Calculations with PBEsol in the unnamed code are used to find, among 11 zirconium-doped crystals that contain carbon, a crystal with a change in volume per atom of 1.02 %, within 0.04 %. The candidates are treated one at a time.

For each candidate, the distance to the site's neighbours has been determined in previous calculations, as summarised in the table below.

```
candidate   crystal structure                      defect  mean distance to neighbours (Å)
Hf8CN4                   R-3m  Zr-doped, cell of 52 atoms                           2.2615
Ta2Nb2C3                  R3m  Zr-doped, cell of 28 atoms                           2.2191
TaVC2                    R-3m  Zr-doped, cell of 28 atoms                           2.2374
HfTi3CN3                  R3m  Zr-doped, cell of 32 atoms                           2.2265
Ta2GaC               P6_3/mmc  Zr-doped, cell of 32 atoms                           2.2458
Ti3AlC                  Pm-3m  Zr-doped, cell of 40 atoms                           2.1777
Ti3AlC2              P6_3/mmc  Zr-doped, cell of 48 atoms                           2.1812
Hf4TiC2N3                 R3m  Zr-doped, cell of 30 atoms                           2.3071
HfNbC2                 P4/mmm  Zr-doped, cell of 32 atoms                           2.2760
Hf2Ti3C2N3                R3m  Zr-doped, cell of 40 atoms                           2.2592
Ta4VC5                   R-3m  Zr-doped, cell of 40 atoms                           2.2609
```

The choice of candidates draws on earlier results for zirconium-doped crystals that contain carbon, which indicate that a larger distance to the site's neighbours mostly goes together with a smaller change in volume per atom.

For Zr-doped Hf2Ti3C2N3, the first crystal considered, the change in volume per atom comes out as 0.19 %. Since the result falls short of the target, the next candidate is chosen with a smaller distance to the site's neighbours. This is Zr-doped Ti3AlC2, with a distance to the site's neighbours of 2.1812 Å, and its calculation yields 1.10 %. This value is too high, so a crystal with a larger distance to the site's neighbours is considered next: Zr-doped HfTi3CN3, whose distance to the site's neighbours is 2.2265 Å. It gives 0.19 %. The result is below the target, which points to a crystal with a smaller distance to the site's neighbours. For Zr-doped Ta2Nb2C3, with a distance to the site's neighbours of 2.2191 Å, the value obtained is 1.01 %. With a value of 1.01 %, Zr-doped Ta2Nb2C3 lies within the tolerance of the target, and four runs suffice.